Finding the share of Ge replaced by Sn at which SiGe3O8 (Pmmm) reaches a target band gap

I looked for the share of Ge replaced by Sn that brings the band gap of SiGe3O8 (Pmmm) to 1.20 eV, within 0.05 eV, using PBE in CP2K 2026.2 and trying one setting after another. I should add that I can only run the calculations at 0, 33.3, 66.7 and 100 % and at nothing in between.

My starting point was 0 %, and the result there was 1.82 eV. With the first run at the very end of the range and its value too high, there was just one direction left to go. 33.3 % came next and gave 1.20 eV. Since this lies within the tolerance, the search was complete after two runs.